Crystals that contain tantalum with a desired formation energy

Which of 9 crystals that contain tantalum has a formation energy of -0.1802 eV/atom, within 0.0300 eV/atom? We calculate the formation energy one candidate at a time with r2SCAN+SOC in the unnamed code.

The mean atomic mass, already known, is listed for each candidate:

```json
[
  {"candidate": "Ta3C2", "structure": "P-3m1", "mean atomic mass (u)": 113},
  {"candidate": "Ta5Mo3", "structure": "P4/mmm", "mean atomic mass (u)": 149},
  {"candidate": "TaNb3C4", "structure": "Pm-3m", "mean atomic mass (u)": 63},
  {"candidate": "ZrTa", "structure": "Cmmm", "mean atomic mass (u)": 136},
  {"candidate": "TaNbC2", "structure": "P4/mmm", "mean atomic mass (u)": 74},
  {"candidate": "Ti7TaC4", "structure": "R3m", "mean atomic mass (u)": 47},
  {"candidate": "TaMoN2", "structure": "P-6", "mean atomic mass (u)": 76},
  {"candidate": "TaAlMoC", "structure": "P6_3mc", "mean atomic mass (u)": 79},
  {"candidate": "TaSbS2", "structure": "P-6m2", "mean atomic mass (u)": 92}
]
```

Guided by earlier results, in which crystals that contain tantalum with a higher mean atomic mass mostly show a higher formation energy, the search proceeds accordingly.

The first candidate, TaNb3C4, gives -0.6973 eV/atom. To raise the result, the next candidate has a higher mean atomic mass: Ta3C2 at 113 u, yielding -0.6565 eV/atom. Since the value lies below the target, we turn to Ta5Mo3, whose mean atomic mass is higher at 149 u. It gives -0.1744 eV/atom. This crystal meets the target of -0.1802 eV/atom, ending the search after three runs.